Which of 13 crystals that contain magnesium has a longitudinal speed of sound of 8.112 km/s, within 0.200 km/s? To find out, we run SevenNet-l3i5 calculations in SevenNet 0.13.0, one candidate per run. The table gives the mean atomic mass for all the candidates, known beforehand.

```
candidate     structure  mean atomic mass (u)
MgHfO3               Cm                  50.2
Mg2Hg3Se5          Imm2                 104.5
MgScCu2         Heusler                  49.1
MgZn3Se4           P3m1                  67.0
MgNi2Sn         Heusler                  65.1
MgGeN2             R-3m                  31.2
Mg4ZnO5            I4/m                  24.3
Sr2MgB2S6          C2/m                  37.6
MgCd2S3            P3m1                  57.6
Mg2ZnSi2GeP6         Cm                  35.7
Mg2Zn3CdO6           R3                  37.8
MgZnSi2O6            R3                  24.2
Mg2Bi            I4/mmm                  85.9
```

Earlier results for crystals that contain magnesium show that those with a higher mean atomic mass mostly have a lower longitudinal speed of sound, so we use that to choose. We start with MgCd2S3, whose longitudinal speed of sound comes out as 4.388 km/s. Below the target. Next is MgZnSi2O6, whose mean atomic mass is lower at 24.2 u, giving 8.393 km/s. From a straight line through the last two results, we'd want a mean atomic mass around 26.5 u. That points to Mg4ZnO5 (24.3 u), with a result of 8.103 km/s. That matches 8.112 km/s, so the search ends here after three runs.